This search varies the biaxial strain in the (0001) plane for Ge2SiN4 (R3m). The target is a minimum direct gap of 3.739 eV, give or take 0.004 eV. The calculations use PBE0@PBE in GPAW. The geometries used here were relaxed with PBE first. Runs are possible only at -1.5, -0.75, 0, +0.75 and +1.5 %.

We start at +1.5 %. The result is 3.708 eV. The first run at an extreme setting gave a value that was too low. This leaves settings on one side only. We therefore try +0.75 %. The result is 3.738 eV. This is within the tolerance of the target, 3.739 eV. The search ends here, after two runs.